Effect of biaxial strain in the (001) plane on the band gap of ZrHfO4 (P-4m2)

Target: a band gap of 4.268 eV for ZrHfO4 (P-4m2), within 0.020 eV. Setting varied: biaxial strain in the (001) plane. Method: AM05 in Quantum ESPRESSO. The crystal structures were relaxed with PBEsol before these calculations. The data set covers -1.2, 0, +1.2 and +2.4 % and no other settings.

First run: at +2.4 %, 3.741 eV.

The first result, from an end setting, was too low. Settings on one side are all that is left. We try +1.2 % next. The result is 3.989 eV.

A straight line through the last two runs reaches the target at about −0.2 %. The nearest available setting is 0 %. It gives 4.224 eV.

This is closer, but not close enough. We go further, to −1.2 %. The result is 4.273 eV.

That is within the tolerance. In total the search took four runs.